### Screening crystals of space group P4/mmm that contain carbon for a given elastic constant C44

Target: elastic constant C44 = 116 GPa ± 1 GPa. Candidates: 9 crystals of space group P4/mmm that contain carbon. Method: PET-OMAD-S in UPET, one candidate per run. The table lists the formation energy of each candidate as obtained in earlier calculations.

| candidate | formation energy (eV/atom) |
|---|---|
| HfTa3C4 | -0.7894 |
| TiNbC2 | -0.8173 |
| ZrHfC2 | -0.9690 |
| ZrNbC2 | -0.8085 |
| HfNbC2 | -0.8484 |
| TiTa3C4 | -0.7951 |
| Ta3NbC4 | -0.6763 |
| Hf2SiC | -0.4113 |
| Ti4CN3 | -1.7350 |

In earlier results for crystals of space group P4/mmm that contain carbon, the elastic constant C44 mostly falls as the formation energy rises: a higher formation energy goes with a lower elastic constant C44. The candidates are chosen accordingly. ZrNbC2 is calculated first. Its elastic constant C44 is 123 GPa. The value is above the target, which calls for a higher formation energy. Ta3NbC4, at -0.6763 eV/atom, gives 105 GPa. A straight line through the last two results puts the target at a formation energy of about -0.7571 eV/atom. Of the crystals left, HfTa3C4 comes nearest, with -0.7894 eV/atom, and gives 116 GPa. The tolerance is met, and this crystal is the one looked for. The search took three runs.